Using LDA in the unnamed plane-wave code, we calculate the refractive index of 9 crystals that contain aluminium one at a time until one comes to 2.83, within 0.04. The following table summarises what earlier calculations tell us about the minimum direct gap of each candidate.

```
candidate,structure,minimum direct gap (eV)
AlP,zinc blende,3.2
AlSb,zinc blende,1.5
AlInO3,P6_3/mmc,2.8
ScAlN2,R-3m,2.5
AlCuS2,P6_3/mmc,1.4
AlGaO3,R3c,4.3
AlAs,zinc blende,2.0
AlN,wurtzite,4.4
Al2AsP,P3m1,2.1
```

Within crystals that contain aluminium, earlier results show the minimum direct gaps and refractive indices mostly moving in opposite directions, with a larger minimum direct gap usually meaning a lower refractive index. This is what guides our choice.

1. The first candidate is Al2AsP, and its refractive index comes out as 2.98.
2. Too high, so we move to a larger minimum direct gap and try ScAlN2 (2.5 eV). Its result is 2.84.

The value agrees with the target within the tolerance, and the search is complete after two runs.